This page records a search among 15 crystals that contain silver for a maximum zone-centre phonon frequency without LO shift of 509 cm⁻¹, with a tolerance of 30 cm⁻¹. Each candidate is calculated in turn with PBE in the unnamed plane-wave code. The volume per atom of each candidate is already known from earlier calculations and is listed below.

| candidate | structure | volume per atom (Å³) |
|---|---|---|
| In4NiAg | I422 | 21.1 |
| Ag2SnF6 | P-31m | 16.3 |
| GaAgO2 | P6_3/mmc | 12.5 |
| LiAgC12 | P6/mmm | 13.2 |
| SrZrGa2Ag2 | Imm2 | 22.2 |
| Ag3Pd | I4/mmm | 17.1 |
| Ag4GeCS6 | Cm | 24.3 |
| NaAgO | P-42m | 19.7 |
| Ag3Br2F | P-3m1 | 21.1 |
| KYAg8 | C2/m | 22.8 |
| Ni2AgAu | C2/m | 14.5 |
| Rb5AgSe3 | P-62m | 42.6 |
| Ti2CuAg | P4mm | 15.8 |
| AgAuPd2 | C2/m | 16.5 |
| ZnIn2Ag | Heusler | 22.0 |

Among crystals that contain silver, a larger volume per atom has mostly gone with a lower maximum zone-centre phonon frequency without LO shift in earlier results. We use this to choose the next candidate. A first calculation, for ZnIn2Ag, yields a maximum zone-centre phonon frequency without LO shift of 90 cm⁻¹. Since the value is too low, a crystal with a smaller volume per atom comes next. That is LiAgC12, at 13.2 Å³, and it yields 1441 cm⁻¹. From a straight line through the last two results, the volume per atom we want is about 19.3 Å³. The nearest remaining candidate is NaAgO (19.7 Å³), giving 490 cm⁻¹. This is the crystal in question, found after three runs.